Which of 9 crystals that contain germanium has a density of 10.195 g/cm³, within 0.300 g/cm³? Candidates are calculated one at a time with r2SCAN in the unnamed code. The mean atomic mass of each candidate is already known and is listed below.

```
candidate,mean atomic mass (u)
Ti2Si3Ge (C2),42.10
Li2CdGeSe4 (I-42m),64.35
LuAuGe (P6_3mc),148.19
Ti3GeN4O2 (P1),30.43
ZnGeAsP (I2_12_12_1),60.98
LiGeBO4 (I-4),22.05
FeCo3Ge (Cmcm),61.05
Zr2TiGeO8 (Cmm2),35.91
CaCu2Ge2 (I4/mmm),62.49
```

Among crystals that contain germanium, a higher mean atomic mass mostly goes with a higher density. This is known from earlier results. We use it to choose the next candidate. The first candidate is LiGeBO4, with a density of 3.671 g/cm³. The result is below the target. A higher mean atomic mass is chosen next: Li2CdGeSe4, with 64.35 u, which gives 4.357 g/cm³. This result is too low, so the next candidate should have a higher mean atomic mass. It is LuAuGe, with a mean atomic mass of 148.19 u, and gives 12.345 g/cm³. By the search rule and the results so far, the wanted crystal should have a mean atomic mass from 64.35 u to 148.19 u. Among the untried candidates, none has a mean atomic mass in this range. The search therefore ends here. The closest result is 12.345 g/cm³, obtained for LuAuGe.